We wanted to find the biaxial strain in the (100) plane at which the band gap of GeS2 (I-42d) came to 4.36 eV, within 0.01 eV, and answered this with GLLB-SC calculations in GPAW 26.7.0. Before these calculations, the crystal structures had been relaxed with HSE06. The available settings were -1, 0, +1 and +2 %, and no calculations were made between or beyond them.

At +1 %, the first calculation gave 4.39 eV.

Too high, but one run alone did not reveal which way to move. A run at 0 % followed and gave 4.36 eV. The result was close enough to 4.36 eV, within the tolerance, and the search stopped here.